Selecting from crystals of space group C2/m a crystal with a wanted density

Exercise: which of 11 crystals of space group C2/m has a density of 9.40 g/cm³, within 0.30 g/cm³? The density is calculated with r2SCAN+D4 in the unnamed code, one candidate at a time. The candidates, with their known mean atomic mass:

```
candidate   mean atomic mass (u)
SrCaO4                     31.95
H4C9N2O                     9.76
NaAl3Ag2O6                 34.64
MgCdI4                    107.39
AlCl3                      33.33
Bi8Te3SeO8                113.08
AlSe                       52.98
As2Se3                     77.35
Na2In3AgS6                 57.56
Ba2Cu2O3                   64.25
Bi8TeSe3O8                108.22
```

Earlier results for crystals of space group C2/m show mean atomic mass and density mostly rising together: a higher mean atomic mass, a higher density. The next candidate is chosen accordingly.

The search begins with SrCaO4, giving 3.95 g/cm³. To bring the value up, we choose a higher mean atomic mass. Bi8TeSe3O8 has 108.22 u and gives 9.54 g/cm³. The search ends here: this crystal is the one sought, after two runs.